## A screen of crystals that contain fluorine by minimum direct gap

This brief searches 11 crystals that contain fluorine for one whose minimum direct gap is 4.473 eV, to within 0.300 eV. Each candidate is calculated in turn with PBE, using Elk. All geometries had been relaxed with PBEsol prior to the calculations reported here. Already available for all candidates is the mean atomic mass, shown in the table.

```
candidate                 mean atomic mass (u)
SnNF (half-Heusler)                       50.6
KMgF3 (cubic perovskite)                  24.1
LaAgF4 (P-6m2)                            53.8
KF (rock salt)                            29.0
Ca3PF3 (Pm-3m)                            29.7
CaF2 (rutile)                             26.0
Na2MgF4 (I4/mmm)                          20.9
BaSrF4 (P4/nmm)                           50.2
LiF (wurtzite)                            13.0
LaOF (P4/nmm)                             58.0
BaCdBiF (P4/nmm)                         119.4
```

Earlier results indicate that, for crystals that contain fluorine, the minimum direct gap is mostly smaller where the mean atomic mass is higher. The choice of candidates follows this pattern.

1. First in line is LiF, with a calculated value of 7.767 eV.
2. Too high. A higher mean atomic mass should help, so BaSrF4 (50.2 u) comes next and yields 6.962 eV.
3. This is too high, so a crystal with a higher mean atomic mass is tried next: LaOF, whose mean atomic mass is 58.0 u. It gives 4.778 eV.
4. The result lies above the target. The next candidate therefore has a higher mean atomic mass: BaCdBiF, at 119.4 u, which gives 0.199 eV.

No match was found. The expected mean atomic mass lies between 58.0 u and 119.4 u, based on the results collected and on the rule that steered the search. None of the candidates not yet tried falls inside this interval. The one that came closest was LaOF, with 4.778 eV.